**Si5Ge6Sn (Pm): finding the share of Ge replaced by C that gives a chosen lattice parameter a**

Using PBEsol in the unnamed code, I searched for the share of Ge replaced by C that brings the lattice parameter a of Si5Ge6Sn (Pm) to 5.7130 Å, within 0.0700 Å. The available settings are 0, 16.7, 83.3 and 100 %. No runs are possible between or beyond these values.

I began with a run at 100 % and got 5.4787 Å.

Starting from the extreme setting gave a result below the target, so there was only one direction left to go. I moved to 83.3 %, and the result was 5.7587 Å.

Since this lies within the tolerance, no further runs were needed. The search took two runs in total.